Question: which of 12 crystals that contain titanium has a formation energy of -0.97 eV/atom, within 0.10 eV/atom? The formation energy is calculated for one candidate at a time, with r2SCAN in VASP.

Listed here: mean nearest-neighbour distance for every candidate, taken from earlier calculations.

| candidate | structure | mean nearest-neighbour distance (Å) |
|---|---|---|
| TiNbPb2O6 | Pmm2 | 2.0981 |
| Mg4HfTiO8 | P222_1 | 1.9748 |
| ZrTi3Si4 | Pmc2_1 | 2.5084 |
| Sr2TiNbO6 | I4/m | 2.1254 |
| Ti2CN | Cm | 2.1259 |
| Ti4NbN5 | C2/m | 2.1083 |
| HfTiNbWO8 | Pm | 1.9917 |
| Ti5Al10Co | P4mm | 2.7134 |
| Hf2Ti2SeS7 | Cm | 2.4338 |
| TiSiN | I-4m2 | 1.9101 |
| Zr2TiSnO8 | C222 | 2.0093 |
| TiAl2NiCu4 | Pmmm | 2.5694 |

Choice of candidate uses a trend from earlier results: among crystals that contain titanium, those with a larger mean nearest-neighbour distance mostly have a higher formation energy.

1. For Ti4NbN5, taken first, the formation energy is -1.82 eV/atom.
2. To bring the value up, Hf2Ti2SeS7 is chosen (mean nearest-neighbour distance 2.4338 Å, larger). Result: -1.62 eV/atom.
3. The result lies below the target. The next candidate therefore has a larger mean nearest-neighbour distance: TiAl2NiCu4, at 2.5694 Å, which gives -0.16 eV/atom.
4. On a linear estimate, the required mean nearest-neighbour distance is about 2.4942 Å. The nearest remaining crystal, ZrTi3Si4 with 2.5084 Å, gives -0.82 eV/atom.

After four runs, still no crystal found. Target: -0.97 eV/atom. Going by the results and the search rule, the mean nearest-neighbour distance of the wanted crystal should lie between 2.4338 Å and 2.5084 Å. None of the remaining candidates lies there. The nearest result was that of ZrTi3Si4, -0.82 eV/atom.